Given 11 films that contain fluorine, we look for one whose ionisation energy equals 8.1 eV within 0.1 eV, calculating candidates one by one with PBE in GPAW. The geometries used here come from an earlier relaxation with PBEsol. Earlier calculations give the following values of band gap for the candidates.

| candidate | crystal structure | film | band gap (eV) |
|---|---|---|---|
| K2SiF6(110) | Fm-3m | 5.7 Å | 6.565 |
| RbLiF2(001) | C2/c | 7.7 Å | 5.118 |
| SnF2(001) | P4_12_12 | 10.2 Å | 2.891 |
| NaTlF2(11-20) | R-3m | 7.0 Å | 3.108 |
| ZrNF(110) | half-Heusler | 3.6 Å | 3.525 |
| Ge4F(111) | – | 13 Å, H-capped, F at the surface | 0.241 |
| Li4NF(001) | I4_1/a | 4.9 Å | 0.786 |
| CsRbTiF6(11-20) | P3m1 | 12.1 Å | 4.552 |
| NaPF6(001) | Fm-3m | 11.7 Å | 6.877 |
| RbSO2F(001) | P2_1/m | 20.4 Å | 4.048 |
| CsBrF6(11-20) | R-3 | 4.0 Å | 3.728 |

The choice is guided by a trend seen in earlier results for films that contain fluorine: a larger band gap mostly comes with a higher ionisation energy.

For RbLiF2(001), the first candidate, the calculation gives 6.0 eV. The result is below target, so a larger band gap is called for. NaPF6(001) has 6.877 eV and comes out at 9.1 eV. A linear estimate based on the last two runs points to a band gap of about 6.310 eV. K2SiF6(110), at 6.565 eV, is the nearest remaining choice and gives 8.0 eV. This is the required crystal. The search took three runs.